The aim is to find, among 13 crystals of space group F-43m, a crystal with a density of 2.2 g/cm³ within 0.2 g/cm³. Candidates are calculated one after another with PBE in VASP 6.6.1.

For every candidate, the mean atomic mass is known in advance and given below.

```
candidate  mean atomic mass (u)
Ge5S                       65.9
Be4Se3                     39.0
SiCl5                      34.2
PdGeF4                     42.5
Mg5ZrN2                    30.1
SnO2                       50.2
Sn4Se                     110.8
NdPbI4                    143.2
SiSn4                     100.6
Nb3C5                      42.3
NdAgO4                     52.7
TaPtS4                     84.0
WGe5                       91.2
```

Earlier results for crystals of space group F-43m show that those with a higher mean atomic mass mostly have a higher density. This guides the choice of candidates.

1. For NdPbI4, the first candidate, the calculated density is 6.3 g/cm³.
2. To bring the value down, the search moves to a lower mean atomic mass. With 65.9 u, Ge5S is chosen, and it gives 5.5 g/cm³.
3. Since the value is too high, we turn to Mg5ZrN2, with a lower mean atomic mass of 30.1 u. The result is 2.2 g/cm³.

This crystal is the one that was looked for, and the search ends here.